Runs with PBEsol in Quantum ESPRESSO were carried out on Re (hcp) to find the pressure that gives an elastic constant C11 of 703.57 GPa, within 3.00 GPa. Only the settings 0, 2, 4 and 8 GPa are available for the runs.

A first run was made at 0 GPa, giving 652.20 GPa.

The first run used an extreme setting and gave too low a value. The search can therefore proceed in one direction only, and 4 GPa is selected next. The result is 678.24 GPa.

A straight line through the last two runs reaches the target at about 7.9 GPa. The nearest available setting, 8 GPa, was run next and gave 703.88 GPa.

As the target is reached within the tolerance, the search is stopped. Three runs were made in all.